Finding the biaxial strain in the (0001) plane that gives AlGa2As3 (P3m1) a set density

For AlGa2As3 (P3m1), we search for the biaxial strain in the (0001) plane that brings the density to 4.730 g/cm³. A result within 0.008 g/cm³ counts as a match. The method is PET-OMAD-S+D3(BJ), and the program is UPET. The runs are limited to 0, +0.8, +1.6 and +2.4 %.

At 0 %, the first run gives 4.900 g/cm³. It is known that stretching a crystal usually lowers its density. The current value is too high, so the next setting was +0.8 %. This run gave 4.843 g/cm³. A linear estimate from the last two runs gives about +2.39 %. The closest setting we have is +2.4 %. The run there gives 4.731 g/cm³. That is close enough to the target of 4.730 g/cm³. The search stops here.